# Determination of the share of Te replaced by Se that yields a prescribed mean nearest-neighbour distance in PdTe2 (CdI2 type)

The aim is a mean nearest-neighbour distance of 2.518 Å for PdTe2 (CdI2 type), with a tolerance of 0.005 Å. The required share of Te replaced by Se is located by a series of PBEsol calculations in VASP 6.6.1. The settings considered here are restricted to 0, 37.5, 50, 87.5 and 100 %.

At 50 %, a value of 2.598 Å is obtained. This value is too high, and a single run does not show in which direction to proceed, so a second run is made at 0 %. It gives 2.697 Å. A linear estimate from the last two runs places the target near 90 %. The closest setting available is 87.5 %, and it yields 2.529 Å. Since the target was approached but not reached, the setting is moved further, to 100 %, resulting in 2.516 Å. This lies within the tolerance, and the search was concluded after four runs. By interpolation between the runs, the target of exactly 2.518 Å is placed at about 98.1 %.

In the table below, the runs are reproduced in the order in which they were made.

```
share replaced (%),mean nearest-neighbour distance (Å)
50,2.598
0,2.697
87.5,2.529
100,2.516
```